Which of 13 films that contain aluminium has a work function of 4.254 eV, within 0.040 eV? We calculate the work function with PBE in VASP, one candidate after another. The table below collects the mean nearest-neighbour distance of every candidate from earlier calculations.

```
candidate        crystal structure                     film  mean nearest-neighbour distance (Å)
LaAl2Pb2(10-11)              P-3m1                    3.6 Å                                2.955
LaAlGa(100)                      –  13 Å, Al at the surface                                2.847
AlInSbAs(11-20)                R3m                    5.9 Å                                2.687
AlNi(001)                        –  10 Å, Al at the surface                                2.444
TiAl2(010)                    Cmmm                    6.1 Å                                2.741
Al3Ga2Co5(110)                   –  10 Å, Ga at the surface                                2.443
Al4CoRh(11-20)                R-3m                    4.1 Å                                2.366
Al9Ir2(001)                 P2_1/c                    4.4 Å                                2.458
AlCu(11-20)                   R-3m                    9.7 Å                                2.565
Al3PtIr(11-20)                P3m1                    6.3 Å                                2.504
Al2Co(10-10)                 P-3m1                    9.5 Å                                2.525
Al5Ag(100)                    C2/m                   21.2 Å                                2.837
Al4Ni(001)                    I4/m                    3.9 Å                                2.543
```

Among films that contain aluminium, a larger mean nearest-neighbour distance mostly goes with a smaller work function, according to earlier results. The search uses this to pick the next candidate.

We begin with Al4CoRh(11-20), which gives 4.312 eV.

We continue with Al3Ga2Co5(110), whose mean nearest-neighbour distance is larger at 2.443 Å, because the last result is too high. This yields 4.823 eV.

For Al3Ga2Co5(110), the result departs from the target despite the rule of thumb. The mean nearest-neighbour distance alone does not determine the outcome. To bring the result down, we take a crystal with a larger mean nearest-neighbour distance, namely AlInSbAs(11-20) at 2.687 Å. Its result is 4.192 eV.

We continue with AlCu(11-20), whose mean nearest-neighbour distance is smaller at 2.565 Å, because the last result is too low. This yields 4.294 eV.

This crystal meets the target of 4.254 eV, and the search stops.